Candidates are calculated one after another until one has an effective hole mass of 0.79 mₑ, within 0.02 mₑ. The pool holds 9 single layers. The method is PBE in CP2K. The crystal structures had been relaxed beforehand with PBE+D3(BJ). The table below lists one value per candidate. That value is the minimum direct gap, taken from earlier calculations.

| candidate | minimum direct gap (eV) |
|---|---|
| Ta2BiPS4O4 | 2.54 |
| WMoO4 | 1.76 |
| ZrHf2S6 | 1.28 |
| W2SeS3 | 1.86 |
| WMoTe4 | 1.17 |
| ZrHf3Se4S4 | 0.74 |
| ZrHf3Se7S | 0.53 |
| HfSn2Se6 | 0.90 |
| W2Se3S | 1.70 |

This search draws on earlier results for single layers. In those, the effective hole mass was mostly larger when the minimum direct gap was larger. The next candidate is chosen accordingly. For Ta2BiPS4O4, the first candidate, the effective hole mass is 2.60 mₑ. The target is lower. Hence HfSn2Se6 is tried, whose minimum direct gap is smaller at 0.90 eV. Its value is 0.28 mₑ. If the last two results are joined by a straight line, the target corresponds to a minimum direct gap of roughly 1.26 eV. Among those not yet calculated, ZrHf2S6 (1.28 eV) is nearest, and the result is 0.25 mₑ. The result for ZrHf2S6 moved away from the target. This runs against the rule of thumb. So the minimum direct gap is not all that counts. The search goes on. A result that is too low calls for a larger minimum direct gap. The candidate WMoO4 has 1.76 eV. It yields 0.78 mₑ. With this result the search is complete after four runs. This crystal is the answer.